This search looks for a crystal with an electron affinity of 3.47 eV, within 0.10 eV, among 15 films with (11-20) faces. Each candidate in turn gets an r2SCAN calculation in VASP.

From earlier calculations, the band gap of every candidate is already known:

\begin{tabular}{lrrr}
\hline
candidate & crystal structure & film & band gap (eV) \\
\hline
ZnCdSeS(11-20) & R3m & 4.0 Å & 2.7 \\
Al2PN(11-20) & R3m & 6.9 Å & 1.8 \\
Si3C(11-20) & P3m1 & 6.7 Å & 0.4 \\
KBrO3(11-20) & R3m & 17.8 Å & 4.4 \\
Al3GaBiAs3(11-20) & R3m & 10.3 Å & 0.6 \\
MgS2(11-20) & R-3m & 4.0 Å & 2.1 \\
LaCuO2(11-20) & R-3m & 7.7 Å & 2.4 \\
InAlN2(11-20) & R3m & 9.9 Å & 1.2 \\
Al2GaAs3(11-20) & P3m1 & 10.1 Å & 1.1 \\
MgCdSe2(11-20) & R3m & 6.5 Å & 2.5 \\
YAlO3(11-20) & R-3c & 5.3 Å & 4.6 \\
Al2InSb3(11-20) & P3m1 & 8.9 Å & 1.1 \\
SrCuSb(11-20) & P6\_3/mmc & 4.5 Å & 1.4 \\
Cs2O(11-20) & R-3m & 14.4 Å & 1.1 \\
Ga2BSbAs2(11-20) & P3m1 & 7.8 Å & 0.9 \\
\hline
\end{tabular}

Among films with (11-20) faces, a larger band gap mostly goes with a smaller electron affinity, according to earlier results. The search uses this to choose among the candidates.

First, we calculate Al2PN(11-20) and obtain 3.65 eV. The result lies above the target. We move to a larger band gap and take MgS2(11-20) (2.1 eV), which yields 3.81 eV. With MgS2(11-20), the result moves the wrong way despite the rule of thumb. Other factors besides the band gap matter, and the search goes on. To bring the result down toward the target, we choose a larger band gap: MgCdSe2(11-20) with 2.5 eV, giving 3.62 eV. A straight line through the last two results puts the target at a band gap of about 2.8 eV. Of the remaining candidates, ZnCdSeS(11-20) comes nearest (2.7 eV) and gives 3.52 eV. This crystal is the one the search looks for, so the search ends here.